Which of these 8 crystals that contain gallium has a formation energy of −1.71 eV/atom, within 0.06 eV/atom? We find out by calculating one candidate after another with r2SCAN in VASP.

From earlier calculations, the mean nearest-neighbour distance of each candidate is already known:

\begin{tabular}{lrr}
\hline
candidate & structure & mean nearest-neighbour distance (Å) \\
\hline
Ga2AsN & P-4m2 & 2.1405 \\
AlGa2InSbAs3 & R3m & 2.5222 \\
Li3GaMo2As2O14 & P-1 & 1.7821 \\
GaIn3As3N & Pmm2 & 2.4217 \\
Ga3In2SbAs4 & I-4m2 & 2.5473 \\
Al2Ga5As4P3 & R3m & 2.3982 \\
Nb2GaC & P6\_3/mmc & 2.3443 \\
GaSbO4 & C2/m & 1.9033 \\
\hline
\end{tabular}

Among crystals that contain gallium, a larger mean nearest-neighbour distance has mostly gone with a higher formation energy in earlier results, so the search uses that.

The first run, for GaIn3As3N, gives −0.18 eV/atom. Above target. Next is Li3GaMo2As2O14, with a smaller mean nearest-neighbour distance of 1.7821 Å. Result: −2.00 eV/atom. A straight line through the last two results puts the target at a mean nearest-neighbour distance of about 1.8840 Å. Of the candidates left, GaSbO4 comes nearest, at 1.9033 Å, and gives −1.72 eV/atom. That settles it. This crystal is the one looked for.